At what biaxial strain in the (001) plane is the band gap of BaTiO3 (cubic perovskite) equal to 3.088 eV, within 0.002 eV? We settle this with G0W0@LDA calculations in ABINIT 10.8.3. The structures used here had already been relaxed with r2SCAN. In this set of calculations, runs are possible at -1.2, 0, +1.2 and +2.4 % and nowhere in between.

Starting at +2.4 %, we obtain 2.888 eV. We started at the edge of the range and landed too low. From here the search can only go one way, so we try +1.2 %. This gives 2.984 eV. A straight line through the last two runs reaches the target at about -0.1 %. The nearest available setting is 0 %, and it gives 3.082 eV. That step went the right way but not far enough, so we go further, to -1.2 %. It gives 3.087 eV. That meets the target, so we stop after four runs.